**Tuning the volume per atom of CsBSe3 (P2_1/c) by share of B replaced by Ga**

This search seeks the share of B replaced by Ga for which CsBSe3 (P2_1/c) has a volume per atom of 34.4 Å³, with a tolerance of 0.2 Å³. Each run is a PBE calculation performed in GPAW 26.7.0. Within this study, a crystal can be evaluated at 0, 25, 50, 75 and 100 % only.

The first run, at 50 %, gives 33.3 Å³. This is below the target, and a single run does not show in which direction to move. A second run is therefore made at 75 %, giving 34.3 Å³. This is within the tolerance around the target, and no further runs are needed. The search required two runs in total.